This section looks for one among 11 crystals that contain aluminium with an electronic permittivity of 8.392, within 0.200. Candidates are calculated one at a time with PBE in Quantum ESPRESSO. The structures used here come from an earlier relaxation with PBEsol.

Below, the minimum direct gap of each candidate is given. All values stem from earlier calculations.

| candidate | structure | minimum direct gap (eV) |
|---|---|---|
| AlBN2 | P-4m2 | 3.1 |
| Al5AsP4 | I-4 | 2.0 |
| AlInO3 | P6_3/mmc | 2.7 |
| AlAgO2 | P6_3/mmc | 2.7 |
| LaAlO3 | R-3c | 4.1 |
| K2NaAlF6 | Fm-3m | 7.2 |
| AlBO3 | R-3c | 6.0 |
| Cs2AlAgF6 | Fm-3m | 3.5 |
| YAlO3 | R-3c | 5.2 |
| AlN | zinc blende | 4.1 |
| Al6P5N | P31m | 1.6 |

Earlier work on crystals that contain aluminium gives a rule. A larger minimum direct gap mostly means a lower electronic permittivity. The search follows this rule. The first candidate is Cs2AlAgF6. Its electronic permittivity comes out as 2.557. The value is too low. So the search moves to a smaller minimum direct gap. The next candidate is Al6P5N (1.6 eV), which gives 8.250. That matches the target. No further crystal needs to be checked.